Search over pressure for ZrTiW2Si4 (Pmm2). Goal: mean nearest-neighbour distance 2.54 Å ± 0.01 Å. Each run uses r2SCAN in VASP 6.6.1. The available settings are limited to 0, 4, 8 and 16 GPa.

First run, at 0 GPa: 2.58 Å.

The result so far is too high, and pressure usually brings the atoms closer together. This points to 4 GPa, which gives 2.57 Å.

A straight line through the last two runs reaches the target at about 16.0 GPa. The nearest available setting, 16 GPa, gives 2.54 Å.

The result lies within tolerance. Total: three runs.